Here the target is a density of 5.426 g/cm³, within 0.200 g/cm³. There are 12 crystals that contain chromium to choose from. We work through them one at a time with PBE in VASP 6.6.1. For each candidate we already have the mean atomic mass:

```
candidate,structure,mean atomic mass (u)
HfNbCr2N2,P4mm,67.23
TaCrN2,P-3m1,65.24
Cr3GeO8,Pmmm,29.72
YCrO3,R3c,37.78
CrAgTe2,R3m,103.77
CrWO2,P-6,66.96
ZrHfCr2N4,Cmmm,53.72
Nb2CrN3,I4/mmm,46.64
Cr4AlGaC2,P-6m2,41.09
TaCrN2,P3m1,65.24
BaCr2Bi2O,P4/mmm,112.55
Ta3NbCr2C6,P3,67.65
```

Among crystals that contain chromium, a higher mean atomic mass mostly goes with a higher density. We use this to choose the next candidate.

1. Start with CrWO2. The calculated density is 10.056 g/cm³.
2. That is too high. So we pick a crystal with a lower mean atomic mass: Cr3GeO8, whose mean atomic mass is 29.72 u. It gives 5.086 g/cm³.
3. Drawing a straight line through the last two results suggests a mean atomic mass of about 32.27 u. Next is YCrO3, which comes nearest with 37.78 u. It returns 5.534 g/cm³.

So this crystal is the one sought. We stop here.